### Selection of a crystal with a prescribed electron affinity from films with (101) faces that contain oxygen

The aim is to identify, among 10 films with (101) faces that contain oxygen, a crystal whose electron affinity is 2.88 eV to within 0.10 eV. Candidates are calculated one after another with r2SCAN using VASP. The band gap of each candidate is known from earlier calculations and is listed below.

\begin{tabular}{lrrr}
\hline
candidate & crystal structure & film & band gap (eV) \\
\hline
GeO2(101) & rutile & 12.1 Å & 2.45 \\
LaClO(101) & P4/nmm & 14.2 Å & 4.50 \\
ZrO2(101) & P4\_2/nmc & 8.8 Å & 4.18 \\
NaReO4(101) & I4\_1/a & 9.8 Å & 4.09 \\
Bi2SeO2(101) & I4/mmm & 7.4 Å & 2.20 \\
SnO2(101) & rutile & 5.3 Å & 1.39 \\
CaWO4(101) & I4\_1/a & 9.5 Å & 4.69 \\
SiO2(101) & P4\_12\_12 & 8.2 Å & 6.17 \\
TeO2(101) & P4\_12\_12 & 12.2 Å & 3.05 \\
Hf2N2O(101) & I4/mmm & 7.4 Å & 3.03 \\
\hline
\end{tabular}

Earlier results for films with (101) faces that contain oxygen show that those with a larger band gap mostly have a smaller electron affinity. This guides the choice of the next candidate.

1. For LaClO(101), the first crystal calculated, the electron affinity is 1.90 eV.
2. Since the result is below target, TeO2(101) is chosen for its smaller band gap of 3.05 eV. It gives 3.29 eV.
3. To bring the result down, a crystal with a larger band gap is chosen, namely NaReO4(101) at 4.09 eV, and it yields 3.35 eV.
4. The result for NaReO4(101) does not follow the rule of thumb and lies further from the target. The band gap alone is thus an incomplete guide. As the result exceeds the target, the next candidate should have a larger band gap. ZrO2(101), with 4.18 eV, yields 2.88 eV.

The search is complete: ZrO2(101) reaches 2.88 eV, within the tolerance.